This entry records a search among 14 crystals that contain aluminium for one with an effective hole mass of 0.253 mₑ, within 0.010 mₑ. Candidates are calculated one after another with r2SCAN+D3(BJ), using GPAW.

The candidates and their minimum direct gap, taken from earlier calculations, are shown below.

| candidate | structure | minimum direct gap (eV) |
|---|---|---|
| AlSe | P-6m2 | 2.7 |
| Al3AsP2 | Imm2 | 1.9 |
| AlGa3P4 | Cm | 2.2 |
| Al2BAs2P | I-4m2 | 1.3 |
| Al2SeS | P-6m2 | 2.7 |
| AlGa2N3 | P3m1 | 2.9 |
| AlIn7Te8 | Cm | 0.9 |
| Al4Se3S | P3m1 | 2.7 |
| Al2Ga6Te3Se3S2 | Pm | 1.3 |
| Al2InAs2P | I-4m2 | 1.7 |
| Al2TeSe | P3m1 | 1.9 |
| Al4As3P | I-42m | 1.8 |
| AlCdS2Cl | P2/m | 2.1 |
| Al8Te3Se3S2 | Pm | 1.3 |

Among crystals that contain aluminium, a larger minimum direct gap has mostly gone with a larger effective hole mass in earlier results. The search uses this to pick the next candidate. First, Al4Se3S is calculated: 0.546 mₑ. The result exceeds the target, so a crystal with a smaller minimum direct gap is needed. Al4As3P, with 1.8 eV, gives 0.293 mₑ. A linear estimate from the last two results points to a minimum direct gap of roughly 1.7 eV. The closest remaining candidate is Al2InAs2P, at 1.7 eV, which gives 0.252 mₑ. That matches the target of 0.253 mₑ, and the search stops after three runs.